Calculations with GPAW, using HSE06@PBE, are employed to determine the biaxial strain in the (0001) plane at which the minimum direct gap of CaSb2O6 (P-31m) equals 5.2 eV to within 0.1 eV. Before these calculations, the structures were relaxed using PBEsol. Calculations are, however, available only at -4.5, -3, -1.5 and 0 %, so the answer must be drawn from these settings alone.

We begin at 0 %, which gives 4.9 eV. −1.5 % is taken next, because the first run, made at the outermost setting, returned a value that was too low and so left only one direction open. The value at −1.5 % is 5.2 eV. As this is within the tolerance of the target, the search is complete, having required two runs in all.